# Screening crystals of three elements for a given shear modulus

The aim was to find, among 10 crystals of three elements, a crystal whose shear modulus is 70.11 GPa to within 5.00 GPa. Each candidate was calculated separately using PBEsol in VASP.

The table below gives the mean nearest-neighbour distance of the candidates, taken from earlier calculations.

```
candidate         mean nearest-neighbour distance (Å)
Ga4Co3Ir (Im-3m)                                2.511
ScAl2In (P4/mmm)                                2.964
LaY2N3 (P-3m1)                                  2.476
Cu2SnBi (P-6m2)                                 2.610
RuWSi2 (Heusler)                                2.575
Mg3SbAs (Cmme)                                  2.706
Si4SnC5 (I-4)                                   1.913
Ca4Se3O (Pm-3m)                                 2.843
B3AsP2 (Imm2)                                   1.969
In4CN3 (Pm-3m)                                  2.339
```

Earlier results for crystals of three elements show that those with a larger mean nearest-neighbour distance mostly have a lower shear modulus, and this is used to guide the choice of candidates.

The calculation for In4CN3, the first candidate, gives 93.24 GPa. That is too high, so the next candidate should have a larger mean nearest-neighbour distance: Ga4Co3Ir, at 2.511 Å. It gave 66.37 GPa. The target is met by Ga4Co3Ir, with 66.37 GPa. In total, two runs were needed.